At which pressure does the lattice parameter c of CuAg2Sn (P3m1) reach 8.685 Å, within 0.006 Å? Calculations with PBEsol in VASP answer this. Results can be obtained at 0, 2.5, 5 and 7.5 GPa only.

The search begins at 0 GPa, which gives 8.766 Å. So far the value is too high. It is known that pressure usually shortens the lattice parameters. This points to 2.5 GPa as the next setting. The result is 8.723 Å.

A straight line through the last two runs reaches the target near 4.7 GPa. The nearest available setting is 5 GPa, which gives 8.681 Å. This is within the tolerance of the target. The search ends with three runs in total.